We look for the biaxial strain in the (100) plane that brings the volume per atom of ZrHf2WC4 (C2/m) to 11.96 Å³, within 0.01 Å³, using PBE calculations in CP2K 2026.2. The accessible settings are limited to -1.5, -1, -0.5 and 0 %.

Starting at −0.5 %, the result is 11.88 Å³.

The result so far is too low. As stretching a crystal usually gives it more volume, the search moves to 0 %, which yields 11.96 Å³. That is within the tolerance. The search stops here, after two runs.